I searched 10 point defects in crystals that contain magnesium for one with a change in volume per atom of −1.100 %, allowing 0.200 % either way. The change in volume per atom of each candidate came from a separate PBE calculation in SIESTA. Here is the distance to the site's neighbours of each candidate, taken from earlier calculations:

| candidate | crystal structure | defect | mean distance to neighbours (Å) |
|---|---|---|---|
| Sr4LiMg | I422 | Zn-doped, cell of 24 atoms | 3.5391 |
| MgZn2 | P6_3/mmc | 8.33% Li | 3.0523 |
| MgNi2O4 | I4_1/a | 25% Mn | 1.9225 |
| MgZnO2 | P3m1 | 25% Ga | 2.0311 |
| Mg | hcp | 2.78% Ag | 3.1197 |
| Mg2SiSnN4 | I-4 | 6.25% S | 2.2197 |
| MgZn4Se2S3 | R3m | 11.1% Cl | 2.6685 |
| BaMg4Si3 | P4/mmm | 16.7% Ge | 2.5338 |
| Li3Mg3Hg2 | P-6m2 | Al-doped, cell of 24 atoms | 2.9777 |
| MgCd2S3 | Pmn2_1 | 8.33% Sb | 2.7868 |

A helpful pattern from earlier work on point defects in crystals that contain magnesium is that those with a larger distance to the site's neighbours mostly have a smaller change in volume per atom. We can use that to decide which candidate to try.

The search begins with Al-doped Li3Mg3Hg2. Its change in volume per atom is 0.052 %. The value is too high. Going to a larger distance to the site's neighbours leads to Mg with 2.78% Ag at 3.1197 Å, which gives −1.144 %. That is close enough to −1.100 %, so the search stops with this crystal.